Calculations with PBEsol, run in Quantum ESPRESSO, are used here to find which of 17 films that contain silicon has an ionisation energy of 5.471 eV, within a tolerance of 0.090 eV, testing one candidate at a time. The starting point is the band gap of each candidate, which earlier calculations have already supplied:

| candidate | crystal structure | film | band gap (eV) |
|---|---|---|---|
| ZrSiC2(11-20) | R3m | 8.2 Å | 0.75 |
| TiSiN2O(010) | Cc | 11.6 Å | 1.88 |
| Si3GeBr(010) | – | 13 Å, H-capped, Br at the surface | 0.37 |
| Si2GeSn(11-20) | P3m1 | 4.1 Å, H-capped | 2.44 |
| Si3F(0001) | – | 10 Å, H-capped, F at the surface | 0.55 |
| TiSiGeC(11-20) | P3m1 | 5.4 Å | 0.50 |
| Si4C(100) | I-4m2 | 3.5 Å | 0.19 |
| Si2GeSnC2(010) | Cm | 3.4 Å | 1.30 |
| Mg2Si(110) | antifluorite | 8.9 Å | 0.52 |
| ZnSiS3(010) | Cc | 16.7 Å | 1.69 |
| Si2Ge3Sn(010) | Imm2 | 18.2 Å, H-capped | 0.41 |
| Si7Sn(010) | Cmm2 | 9.5 Å, H-capped | 0.54 |
| MgSiN2(11-20) | R3m | 6.2 Å | 1.71 |
| TiSiO4(100) | C2/m | 4.4 Å | 1.73 |
| SiGe2Sn(11-20) | P3m1 | 6.2 Å, H-capped | 1.81 |
| CdAg2SiTe4(100) | I-42m | 6.3 Å | 1.47 |
| Li4SiGeO6(010) | Cm | 14.2 Å | 4.16 |

In earlier results for films that contain silicon, the band gap and the ionisation energy have mostly risen together, so that a larger band gap meant a higher ionisation energy. The search follows this trend. First in line is SiGe2Sn(11-20), with a result of 5.007 eV. This is too low, so the next candidate should have a larger band gap: Si2GeSn(11-20), with 2.44 eV. It gives 5.467 eV. This is close enough to the target of 5.471 eV, so this crystal is the one the search was looking for, found after two runs.